Search among films with (11-20) faces for a given ionisation energy

The question is which of 13 films with (11-20) faces has an ionisation energy of 6.23 eV, within 0.08 eV. I calculate the ionisation energy with r2SCAN in VASP 6.6.1, one candidate at a time.

I collected the band gap of the candidates from earlier calculations in the following table.

```
candidate          crystal structure             film  band gap (eV)
ZnHgSeS(11-20)                  P3m1            4.1 Å          2.423
GaInF6(11-20)                    R-3            5.2 Å          4.610
CaCN2(11-20)                    R-3m            7.4 Å          3.431
TiSiC2(11-20)                   P3m1            6.5 Å          1.000
Ge(11-20)                   P6_3/mmc  8.0 Å, H-capped          1.694
NaYbS2(11-20)                   R-3m            5.8 Å          2.186
BaAgAs(11-20)               P6_3/mmc            4.6 Å          1.010
InBSb2(11-20)                   P3m1            4.0 Å          0.903
Ge2SnTe2Se(11-20)               P3m1            6.3 Å          0.820
ScInCu2O4(11-20)               P-3m1            4.9 Å          0.686
CdZnS2(11-20)                    R3m            7.9 Å          2.442
MgHgSe2(11-20)                   R3m           10.7 Å          1.482
Al2PN(11-20)                     R3m            8.7 Å          1.122
```

Earlier results for films with (11-20) faces show that those with a larger band gap mostly have a higher ionisation energy. I used this to guide the choice.

1. Starting with TiSiC2(11-20), I obtain an ionisation energy of 4.28 eV.
2. Below the target, so next comes ZnHgSeS(11-20), whose band gap is larger at 2.423 eV. It gives 6.20 eV.

The result meets the target value 6.23 eV, so this is the crystal I was looking for.